The aim is to identify the pressure for which the change in volume per atom of BN (zinc blende) equals -0.542 % to within 0.070 %. This is addressed by calculations with VASP 6.6.1 at the r2SCAN level. The settings accessible to the calculations are restricted to 2, 4, 6 and 8 GPa.

The first calculation, at 4 GPa, gives -0.999 %. This value is too low. Since a single run does not show in which direction the setting must be changed, a second calculation is performed at 6 GPa, which gives -1.482 %. The straight line through the two latest values crosses the target at roughly 2.1 GPa. Accordingly, 2 GPa is chosen as the nearest available setting, and -0.505 % is obtained. Since the deviation from -0.542 % is within the tolerance, this setting was accepted and the search was terminated after three runs.

For reference, the full sequence of runs is provided in the table that follows.

| pressure (GPa) | change in volume (%) |
|---|---|
| 4 | -0.999 |
| 6 | -1.482 |
| 2 | -0.505 |